### Screening crystals that contain strontium by volume per atom

We look among 10 crystals that contain strontium for one whose volume per atom is 13.98 Å³, to within 0.40 Å³. Each candidate is calculated separately with MACE-MPA-0+D3(BJ) in MACE. The table lists the known mean atomic mass of each candidate.

```json
[
  {"candidate": "BaSrZrPdO6 (F-43m)", "mean atomic mass (u)": 52},
  {"candidate": "SrLi2Nb2O7 (I4/mmm)", "mean atomic mass (u)": 33},
  {"candidate": "Sr2CuBrO2 (R-3m)", "mean atomic mass (u)": 58},
  {"candidate": "Sr3TeO2 (P-3m1)", "mean atomic mass (u)": 70},
  {"candidate": "BaSr2ZrTi2O9 (P-3m1)", "mean atomic mass (u)": 43},
  {"candidate": "SrBiS2F (P4/nmm)", "mean atomic mass (u)": 76},
  {"candidate": "Sr2ZrHfO6 (Pmna)", "mean atomic mass (u)": 54},
  {"candidate": "Ba2SrTi3O9 (Cm)", "mean atomic mass (u)": 43},
  {"candidate": "Sr2TaGaN4 (P4mm)", "mean atomic mass (u)": 60},
  {"candidate": "Sr2ZrPdO6 (Fm-3m)", "mean atomic mass (u)": 47}
]
```

The choice is guided by earlier results for crystals that contain strontium, in which a higher mean atomic mass mostly meant a larger volume per atom.

We start with Sr2CuBrO2, which gives 21.98 Å³. The result is above the target, so we move to a lower mean atomic mass. SrLi2Nb2O7 has 33 u and gives 12.03 Å³. Below target. Next is BaSr2ZrTi2O9, with a higher mean atomic mass of 43 u. Result: 13.07 Å³. On a straight line through the last two points, the target needs a mean atomic mass of roughly 52 u. Nearest among those left: BaSrZrPdO6, at 52 u. It gives 13.68 Å³. That fits, so the search stops with this crystal after four runs.